What biaxial strain in the (100) plane brings the density of Si4Ge3Sn (Pm) to 4.058 g/cm³? We accept anything within 0.010 g/cm³ and find it with PBE calculations in VASP. The settings we can run are -1.5, -0.75, 0, +0.75 and +1.5 %, and those are the only ones available to us.

The first run is at 0 %, and it gives 4.012 g/cm³.

The result is too low. It helps to recall that stretching a crystal usually lowers its density. Following that, we try -1.5 %, which gives 4.113 g/cm³.

The linear estimate from the last two runs is about -0.68 %. We take -0.75 %, the nearest setting we have, which gives 4.061 g/cm³.

That falls within the tolerance, so we are done.